For Al2InN3 (P3m1), the band gap should come to 1.160 eV, within 0.010 eV. Calculations with PBE+D3 in CP2K determine the biaxial strain in the (0001) plane needed. A relaxation with PBEsol preceded these calculations and fixed the structures. Calculations are available only at the following settings: -3, -1.5, 0, +1.5 and +3 %.

The first run, at +3 %, gives 1.263 eV. Starting at an extreme setting gave a value above the target. The remaining candidates therefore all lie on one side, and +1.5 % is tried next. The result is 1.259 eV.

The direction was right, the step too small. A run at −1.5 %, further on, gives 1.154 eV. That falls within the tolerance, which ends the search. It took three runs in total. Exactly 1.160 eV would follow at about −1.33 %, interpolated between the runs.

The table below lists every run described above, in the order in which it was made.

| strain (%) | band gap (eV) |
|---|---|
| 3 | 1.263 |
| 1.5 | 1.259 |
| −1.5 | 1.154 |